Which of 11 crystals of space group Pmm2 has a minimum direct gap of 0.954 eV, to within 0.050 eV? We calculate the minimum direct gap for one candidate at a time, using PBE+D3(BJ) in CP2K 2026.2. For each candidate, the volume per atom has been calculated before, and we gather these values in the table below.

| candidate | volume per atom (Å³) |
|---|---|
| SrPbAsI | 45.5 |
| CdPbTeSe | 37.5 |
| CaSn2PbO6 | 13.9 |
| ZnCdSeS | 23.9 |
| Al3InSb4 | 30.7 |
| ZnCdTeSe | 28.6 |
| AlInAsP | 24.2 |
| AlGaSbAs | 26.0 |
| BaSn2PbO6 | 14.4 |
| SrSn2PbO6 | 14.0 |
| AlB3N4 | 10.2 |

For crystals of space group Pmm2, earlier results indicate that volume per atom and minimum direct gap mostly run against each other. A larger volume per atom tends to mean a smaller value of minimum direct gap, and we let this steer the search.

We start with ZnCdTeSe, for which the calculation gives 0.516 eV. This is too low, so we turn to a crystal with a smaller volume per atom: ZnCdSeS, whose volume per atom is 23.9 Å³. It gives 0.941 eV. This is the crystal we were looking for, and it took two runs to find it.